# Determination of the share of Zn replaced by Cd at which Mg2Zn3O5 (Imm2) attains a specified lattice parameter b

Calculations with SevenNet-0 in SevenNet are carried out at several values of the share of Zn replaced by Cd until the lattice parameter b of Mg2Zn3O5 (Imm2) lies within 0.06 Å of 16.79 Å. Calculations are available at the following settings only: 0, 33.3, 66.7 and 100 %.

A first run at 0 % gives 16.38 Å. The search began at the end of the range. That first value was too low. So the remaining settings all lie on one side. Next comes 66.7 %, which gives 17.10 Å.

Drawing a straight line through the two latest results gives roughly 38 %. The run is made at 33.3 %, the nearest available, and returns 16.79 Å. This falls within the tolerance of the target, so the search ends.